We look for the biaxial strain in the (010) plane at which W3MoSe4S4 (Pmm2) has a band gap of 1.34 eV, within 0.01 eV, and run HSE06@PBE calculations in GPAW to find it. All structures use geometries that PBE+D3(BJ) relaxed beforehand. For this question, the data set offers runs at -2, -1, 0, +1 and +2 % and nowhere else.

The first run, at +1 %, gives 1.13 eV. That is too low, and one run does not show which way to go, so a second run follows at +2 %. It gives 0.92 eV. A straight line through the two latest runs hits the target at roughly 0.0 %. At 0 %, the nearest available setting, the result is 1.29 eV. That step points the right way but falls short, so we go further, to −2 %, which yields 1.34 eV. The target, 1.34 eV, is reached within the tolerance, and the search stops.

The following table records all runs from this section in the order they ran.

| strain (%) | band gap (eV) |
|---|---|
| 1 | 1.13 |
| 2 | 0.92 |
| 0 | 1.29 |
| −2 | 1.34 |